# Screening crystals of space group Cm by minimum direct gap

Using PBE+D3(BJ) in GPAW, we calculate the minimum direct gap of candidates from a set of 9 crystals of space group Cm, one at a time, until one lies within 0.02 eV of 0.67 eV.

We already know the mean atomic mass of all candidates. Here it is:

| candidate | mean atomic mass (u) |
|---|---|
| Ga3As2P | 65 |
| Mo4SeS7 | 57 |
| ScSb3Te3Se3 | 103 |
| Hf5Se4S6 | 93 |
| ZrHf3SeS7 | 78 |
| Ga6TeSe5 | 78 |
| Ga3TeSe2 | 82 |
| Ga2SbBr | 85 |
| NbReWS6 | 73 |

For crystals of space group Cm, earlier results suggest that the mean atomic mass and the minimum direct gap move in opposite directions: a higher mean atomic mass mostly means a smaller minimum direct gap. The choice of candidate follows this rule.

The search begins with Hf5Se4S6. Its minimum direct gap is 0.64 eV.

The value is below the target, so we go to a lower mean atomic mass. Ga2SbBr, with 85 u, gives 0.64 eV.

Too low. We pick Ga3TeSe2, whose mean atomic mass is lower at 82 u, and obtain 0.59 eV.

The result for Ga3TeSe2 breaks the rule of thumb, a reminder that the mean atomic mass is not the only factor. The search continues. Since the result is too low, the next candidate should have a lower mean atomic mass. We take ZrHf3SeS7 (78 u) and get 0.68 eV.

That matches the target within the tolerance, and the search ends with this crystal.